### On the pressure required for a given lattice parameter a of HgTe (zinc blende)

The task is to find the pressure at which the lattice parameter a of HgTe (zinc blende) reaches 6.3521 Å, within 0.0080 Å. This is answered by calculations with PBEsol in VASP 6.6.1. Calculations can be carried out only at the following settings: 0, 1, 2 and 4 GPa.

The search begins at 0 GPa, where the result is 6.5174 Å. With the value too high, the choice of the next setting follows from physics: pressure usually shortens the lattice parameters. The run at 1 GPa gives 6.4688 Å. A straight line through the last two runs reaches the target at about 3.4 GPa. The nearest available setting is 4 GPa, which gives 6.3503 Å. At 4 GPa, the value of 6.3503 Å meets the target of 6.3521 Å, and the search is complete after three runs.